**PbS (rock salt) and share of Pb replaced by Sn: a step-by-step search for a wanted Poisson's ratio**

This search asks which share of Pb replaced by Sn gives PbS (rock salt) a Poisson's ratio of 0.2793, with a tolerance of 0.0005. The answer comes from a series of calculations with PBEsol in the unnamed plane-wave code. Only 0, 25, 50, 75 and 100 % are available as settings for the runs, and any answer must be chosen from among them.

Our first calculation, at 50 %, yields 0.2755. The value falls short of the target, but we need a second point to see the trend. At 0 % we obtain 0.2709. The last two runs define a straight line that crosses the target at around 91 %. At 100 %, the closest setting to that, the result is 0.2813. From a linear estimate based on the latest two runs, the target should be reached at about 81 %. We choose 75 % as the nearest setting and obtain 0.2793. The result lies within the tolerance, which means the search is finished. Reaching 0.2793 took four runs.